Calculations with SCAN, performed in GPAW 26.7.0, are used to find the pressure at which CdS (zinc blende) has a minimum direct gap of 1.63 eV, allowing a deviation of 0.01 eV. Calculations are available only at the settings 0, 2, 4 and 6 GPa.

The first run, at 0 GPa, gives 1.46 eV. The result of the first run, made at an end of the range, is too low. Only settings on one side are left, and 4 GPa comes next, giving 1.58 eV. The last two results, joined by a straight line, point to about 5.7 GPa. Since the nearest available setting is 6 GPa, the next run is made there. It gives 1.63 eV. The result falls within the tolerance, which ends the search after three runs.

For reference, the runs described above are given below in the order in which they were made.

\begin{tabular}{lr}
\hline
pressure (GPa) & minimum direct gap (eV) \\
\hline
0 & 1.46 \\
4 & 1.58 \\
6 & 1.63 \\
\hline
\end{tabular}